Matching a target basal-plane lattice thermal conductivity at 300 K across crystals of three elements

For 12 crystals of three elements, PBEsol calculations in VASP 6.6.1 determine the basal-plane lattice thermal conductivity at 300 K one crystal at a time until one matches 2.13 W/(m K) within 0.50 W/(m K). Earlier calculations supply these values of the Debye temperature for the candidates:

| candidate | elastic Debye temperature (K) |
|---|---|
| BaMg2P2 (P-3m1) | 388 |
| Zr3HfO8 (I-42m) | 484 |
| Sr2PI (R-3m) | 223 |
| Na6SeS2 (I4/mmm) | 325 |
| NaPN2 (I-42d) | 779 |
| K4HgP2 (R-3m) | 181 |
| ScAuO2 (P6_3/mmc) | 321 |
| InAlSb2 (P3m1) | 229 |
| Ca2PI (R-3m) | 279 |
| Mg3HgS4 (P-4m2) | 258 |
| In3SbP2 (I-4m2) | 246 |
| HgCdTe2 (P-4m2) | 145 |

This trend holds for crystals of three elements in earlier results: as the Debye temperature gets higher, the basal-plane lattice thermal conductivity at 300 K mostly gets higher. It guides which candidate comes next.

For In3SbP2, the first candidate, the calculation yields 14.12 W/(m K).

Since the value is too high, we move to a lower Debye temperature and calculate HgCdTe2 (145 K), which yields 2.00 W/(m K).

This is the crystal the search looks for, so the search stops.